Problem: find the strain along [0001] under uniaxial stress for which the transverse strain of MgB2 (P6/mmm) equals 0.089 % within a tolerance of 0.010 %. Calculations use r2SCAN in the unnamed code. Consider only -1.6, -0.8, +0.8 and +1.6 %, since runs at any other setting are not possible here.

Start with +0.8 %. The result is -0.065 %. The current result is too low. It is known that a crystal that is stretched in one direction usually shrinks across it. The search therefore moves to -0.8 %, which gives 0.051 %. From the last two runs, a linear estimate gives -1.32 %. The run at the nearest setting, -1.6 %, yields 0.090 %. The value 0.090 % at -1.6 % satisfies the condition. The search ends after three runs.